**SiO2 (P3_221): band gap controlled by strain along [1-100] under uniaxial stress**

A series of PBE calculations with the unnamed plane-wave code was used to identify the strain along [1-100] under uniaxial stress at which the band gap of SiO2 (P3_221) comes to 5.654 eV, within 0.005 eV. Calculations are available only at the following settings: 0, +1, +2 and +3 %.

We began at +2 %, which yields 5.613 eV. The result is too low. Because one run does not reveal the trend, a further calculation at +3 % was carried out, giving 5.572 eV. From a linear estimate based on the last two runs, the target should be reached near +1.0 %. The run at +1 %, the nearest available setting, gives 5.655 eV. The result is within the tolerance, so no further runs were required.